### Finding a crystal with a chosen effective electron mass among crystals that contain gallium

We have 13 crystals that contain gallium. We want one with an effective electron mass of 0.58 mₑ, give or take 0.02 mₑ. Each candidate is calculated in turn, using mBJ in VASP. The crystal structures were relaxed beforehand, with PBEsol. From earlier calculations, we have the following values of minimum direct gap.

```
candidate	structure	minimum direct gap (eV)
Al4Ga2Sb3As3	Cm	1.1
YSc5GaN7	Cm	1.9
AlGaInN3	P3m1	1.8
ScGa2InO6	P3m1	4.1
YScGa2O6	R3	5.7
Al2GaF9	P4/mmm	9.5
Al2Ga2Bi2S9	Pbam	2.0
YGaCu2O4	P-3m1	2.0
AlGaInSb3	P3m1	0.5
Ga3InN4	P3m1	1.8
Ga3AlAs4	R3m	1.7
YGaIn2N4	I-4	2.3
Ga2InP3	R3	1.9
```

We can use a trend seen in crystals that contain gallium. Those with a larger minimum direct gap mostly have a larger effective electron mass. We start with ScGa2InO6. The result is 0.36 mₑ. To bring the value up, the next candidate has a larger minimum direct gap: YScGa2O6 (5.7 eV). The result is 0.58 mₑ. This crystal is the one we were looking for.